# Volume per atom of Ti2Mo2CN (Imm2) as a function of biaxial strain in the (100) plane

Calculations with UPET at the PET-OMat-S level are used to find the biaxial strain in the (100) plane at which Ti2Mo2CN (Imm2) has a volume per atom of 12.78 Å³ ± 0.03 Å³. The data set contains runs at -1.6, -0.8, 0, +0.8 and +1.6 % and at no other settings.

Starting value: 12.66 Å³ at 0 %. Value so far: too low. Physically, stretching a crystal usually gives it more volume. The search therefore moves to +1.6 %, with the result 12.94 Å³. Fitting a straight line to the last two results puts the target near +0.69 %. The run at +0.8 %, the closest available setting, gives 12.80 Å³. The result matches 12.78 Å³ within the tolerance. The search ends after three runs.